Using EAM in LAMMPS, we calculate the surface energy of 9 films that contain aluminium one by one until a value of 1.295 J/m², within 0.020 J/m², is found.

The mean nearest-neighbour distance of each candidate is known from earlier calculations and is listed in the following table.

| candidate | crystal structure | film | mean nearest-neighbour distance (Å) |
|---|---|---|---|
| Al2Cu3(001) | C2/m | 4.3 Å | 2.481 |
| AlFe3(110) | Fm-3m | 4.1 Å | 2.494 |
| TiAl2(001) | I4_1/amd | 18.1 Å | 2.822 |
| Al4Cu(001) | Immm | 21.1 Å | 2.653 |
| TaAlCo2(110) | Heusler | 4.2 Å | 2.550 |
| AlCo(110) | CsCl type | 22.2 Å | 2.412 |
| Al2Cu(010) | Cmmm | 5.8 Å | 2.606 |
| ZrAl3(100) | I4/mmm | 4.0 Å | 2.911 |
| AlPb(100) | C2/m | 21.1 Å | 2.977 |

Earlier results for films that contain aluminium show a tendency for the surface energy to be lower when the mean nearest-neighbour distance is larger. This is used to guide the selection.

Starting with Al2Cu3(001), we obtain a surface energy of 1.536 J/m². With the result above the target, we continue with Al2Cu(010), whose mean nearest-neighbour distance is larger at 2.606 Å. It gives 1.297 J/m². This crystal is therefore the one that was sought, and the search ends after two runs.